### Screening crystals that contain silicon for a target minimum direct gap

We searched among 13 crystals that contain silicon for one with a minimum direct gap of 3.384 eV, within 0.200 eV, calculating the minimum direct gap with r2SCAN in VASP for one candidate at a time.

Earlier calculations provide the formation energy for each candidate, and these values are collected in the following table.

```
candidate	structure	formation energy (eV/atom)
Si2GeC	I-42d	0.10
K2SiF6	Fm-3m	-3.41
HfPtSi	half-Heusler	-1.13
SnSiO4	Pnc2	-2.27
Hf2SiSnO8	Cmm2	-3.04
Cu2SiSeS2	Imm2	-0.50
MgZnSi2O6	C2/c	-2.81
ZrHf2SiO8	P2	-3.50
ZrSiO4	P2_12_12	-3.12
SiGe	P2_1	0.01
Zr3SiO8	P2/m	-3.41
Zr3SiO8	P4/mmm	-3.11
SiGe4Sn	I-4m2	0.05
```

Since earlier results for crystals that contain silicon show that a smaller minimum direct gap is mostly found where the formation energy is higher, the search was directed accordingly.

For the first candidate, SiGe4Sn, we obtain a minimum direct gap of 0.173 eV. The value falls short of the target, and we therefore selected SnSiO4, whose formation energy of −2.27 eV/atom is lower. Its calculation gives 3.367 eV. This result, 3.367 eV for SnSiO4, meets the target of 3.384 eV after two runs.